The task is to find, among 12 crystals that contain gallium, one with an effective electron mass of 0.395 mₑ within 0.010 mₑ. Candidates are calculated one by one with mBJ in VASP. The crystal structures were relaxed with r2SCAN beforehand. The following table lists the minimum direct gap for every candidate, taken from earlier calculations.

| candidate | structure | minimum direct gap (eV) |
|---|---|---|
| Al3GaO6 | Cm | 5.9 |
| Ga5InN6 | R3 | 2.5 |
| ScGa3O6 | Cm | 4.9 |
| LuGaO3 | C2/m | 5.2 |
| ScAl3Ga4N8 | Pm | 3.8 |
| Al3GaS6 | Cm | 2.7 |
| Al3GaSe6 | Cm | 1.8 |
| Ga2InN3 | R3 | 2.0 |
| Zn6Al3GaO12 | Cm | 3.1 |
| Ga5BN6 | R3 | 3.4 |
| AlGaInAs3 | P3m1 | 1.0 |
| Y2GaInS6 | P-6m2 | 1.5 |

For crystals that contain gallium, earlier results link a larger minimum direct gap to a larger effective electron mass in most cases. The choice of the next candidate follows this trend.

The first candidate is LuGaO3, with an effective electron mass of 0.458 mₑ. This is too high, so the next candidate has a smaller minimum direct gap: ScGa3O6, at 4.9 eV. It gives 0.395 mₑ. The result lies within the tolerance, so this crystal is the one sought. The search took two runs.